The biaxial strain in the (001) plane at which the density of ScAl2GaN4 (P-42m) equals 3.86 g/cm³ within 0.01 g/cm³ is sought. Calculations are carried out with PBE in GPAW 26.7.0. The available settings are limited to -1.6, -0.8, 0, +0.8 and +1.6 %, and no runs are possible at other values.

A first calculation at 0 % yields 3.88 g/cm³.

The next setting is +0.8 %, since the value so far is too high and stretching a crystal usually lowers its density. The run with +0.8 % returns 3.86 g/cm³. The search therefore ends, the target of 3.86 g/cm³ having been reached within the tolerance after two runs.